At what biaxial strain in the (010) plane does TiTaNbN3 (Imm2) have a volume per atom of 10.70 Å³, within 0.03 Å³? This is determined by calculation, using SevenNet-0 in SevenNet. For this study, calculations are possible at 0, +1.2, +2.4 and +3.6 % and at no other setting.

The first run, at 0 %, gives 10.55 Å³. The value so far is too low. Since stretching a crystal usually gives it more volume, the next setting is +2.4 %, on the side this indicates. It gives 10.89 Å³. The last two runs, joined by a straight line, point to about +1.1 %. The run at +1.2 %, the nearest available, gives 10.72 Å³. +1.2 % gives 10.72 Å³, which satisfies the target. In total, three runs were needed.